Which of the crystals that contain oxygen meets the Young's modulus requirement

This memo describes a search among 12 crystals that contain oxygen for a crystal whose Young's modulus is 122.95 GPa, within 7.00 GPa. Each candidate is calculated in turn with MACE-MPA-0 in MACE 0.3.16. Earlier calculations give the formation energy of each candidate, as listed below.

| candidate | structure | formation energy (eV/atom) |
|---|---|---|
| Al3InO6 | Pm | -2.56 |
| HfO2 | P4_2/mnm | -3.71 |
| SrCaO2 | P-3m1 | -2.85 |
| Mg2ZnHgO4 | P4mm | -1.75 |
| Y4Hf3SnO14 | R-3m | -3.48 |
| Na3Cu5O4 | Cm | -0.86 |
| Ba3Zn3AsPTeO14 | P3 | -2.20 |
| Ca8Bi3SbO2 | Amm2 | -1.58 |
| BaCaHf2O6 | Fm-3m | -3.46 |
| HfAl2SnO6 | R3 | -2.74 |
| MgZn4O5 | Cm | -1.81 |
| Al3AsP2O12 | C2 | -2.60 |

For crystals that contain oxygen, earlier results indicate that the Young's modulus is mostly lower where the formation energy is higher. The choice of candidates follows this trend.

1. We start with Al3InO6, which gives 97.05 GPa.
2. That is too low. A candidate with a lower formation energy is needed, so SrCaO2 (-2.85 eV/atom) comes next and gives 122.54 GPa.

The result lies within the tolerance, which makes this the crystal the search set out to find.